At which strain along [1-100] under uniaxial stress does the volume per atom of SiSn (wurtzite) come to 27.66 Å³? The tolerance is 0.02 Å³. Runs are done with PET-MAD-S 1.6 in UPET. The available settings are -1, 0, +1 and +2 %. No others can be run.

The search starts at 0 %, which gives 27.40 Å³.

Current value: too low. Since stretching a crystal usually gives it more volume, the search moves toward +2 %. The run at +2 % gives 27.66 Å³.

This lies within the tolerance. The search ends.